This experiment searches 12 crystals that contain oxygen for a band gap of 2.88 eV, with a tolerance of 0.20 eV. The band gap of each candidate is obtained separately with r2SCAN+D4 in the unnamed code.

The mean atomic mass of each candidate is already known and is listed below.

```
candidate,mean atomic mass (u)
RbBrO3 (R3m),42.7
InCu3O2 (Cmme),56.2
Mg2SiO4 (spinel),20.1
LaCuO2 (R-3m),58.6
Na2SO4 (Fddd),20.3
CsClO3 (R3m),43.3
MgZn4O5 (C2/m),36.6
MgZnIn4O8 (F-43m),48.4
MgHg3S2O2 (P3m1),90.3
ZnO2 (Pa-3),32.5
MgZnO2 (P-3m1),30.4
Ca2SiO4 (I4/mmm),24.6
```

Earlier work on crystals that contain oxygen shows that a higher mean atomic mass is mostly found together with a smaller band gap, and this is used to direct the search.

The search starts with MgHg3S2O2, which gives 0.00 eV.

The result falls short of the target. The next candidate therefore has a lower mean atomic mass: LaCuO2 (58.6 u), which gives 2.74 eV.

The result matches the target of 2.88 eV, so this crystal is the one looked for, found after two runs.